**Which of the crystals that contain tantalum comes closest to the wanted density of states near the Fermi level**

This page tracks a search through 9 crystals that contain tantalum for a density of states near the Fermi level of 1.439 states/eV per atom within 0.030 states/eV per atom, with each candidate calculated separately in CP2K at the PBE level.

We start from the mean nearest-neighbour distance of each candidate, which earlier calculations provide, as shown in the following table.

| candidate | structure | mean nearest-neighbour distance (Å) |
|---|---|---|
| TaSi4Ge5 | Cm | 2.4298 |
| TaSbSe5 | I4mm | 2.5125 |
| TaNb3 | Fm-3m | 2.8757 |
| TaVS5 | I4mm | 2.2395 |
| TaMo3 | R-3m | 2.7665 |
| TaWTe8 | P422 | 2.8736 |
| TaWMo2C4 | P-6m2 | 2.0956 |
| TaCoRu2 | P4/mmm | 2.7001 |
| TiTaSn2O6 | P4/mmm | 2.1404 |

For crystals that contain tantalum, earlier results suggest that the mean nearest-neighbour distance and the density of states near the Fermi level mostly rise together, so those with a larger mean nearest-neighbour distance tend to have a higher density of states near the Fermi level. This guides the choice.

Starting with TaSi4Ge5, the density of states near the Fermi level is 0.441 states/eV per atom. Below target. A candidate with a larger mean nearest-neighbour distance is taken: TaNb3, mean nearest-neighbour distance = 2.8757 Å, giving 1.432 states/eV per atom. This is the crystal we were looking for, so the search ends here, after two runs.